At what share of Se replaced by S does the density of ZnSe (zinc blende) come to 5.111 g/cm³? A result within 0.060 g/cm³ is accepted, and each run is made with PET-OMAD-S in UPET. Calculations can be carried out at the following settings only: 0, 25, 50, 75 and 100 %.

A starting value of 5.356 g/cm³ is obtained at 0 %. The value from the first run, made at a limiting setting, is too high. The search is thus confined to one side, and 25 % is tried next, giving 5.111 g/cm³. The result agrees with the target within the tolerance, so the search is stopped after two runs.